Among 12 crystals of two elements, a crystal with a minimum direct gap of 2.17 eV, within 0.20 eV, is sought. Candidates are calculated one after the other with rev-vdW-DF2 in CP2K 2026.2. Earlier calculations provide the mean nearest-neighbour distance of every candidate, as shown below.

| candidate | structure | mean nearest-neighbour distance (Å) |
|---|---|---|
| LiCl | wurtzite | 2.373 |
| PtP2 | Pa-3 | 2.272 |
| BN | P-6m2 | 1.451 |
| TiO2 | P4_2/mnm | 1.955 |
| HgS | P3_221 | 2.439 |
| GaN | zinc blende | 1.972 |
| SiO2 | P6_222 | 1.622 |
| SnO2 | P6_422 | 1.955 |
| RbO | P6_3/mmc | 2.234 |
| Bi2Se3 | R-3m | 2.949 |
| B2Te5 | I4/m | 2.426 |
| V2O5 | Pmmn | 1.701 |

For crystals of two elements, it is known from earlier results that a larger mean nearest-neighbour distance mostly goes with a smaller minimum direct gap. Candidates are chosen with this in mind.

A first calculation was made for PtP2, giving 1.55 eV. Since the result was too low, RbO was chosen next for its smaller mean nearest-neighbour distance of 2.234 Å. A value of 2.22 eV was obtained. The target of 2.17 eV is met by RbO, with 2.22 eV, after two runs in all.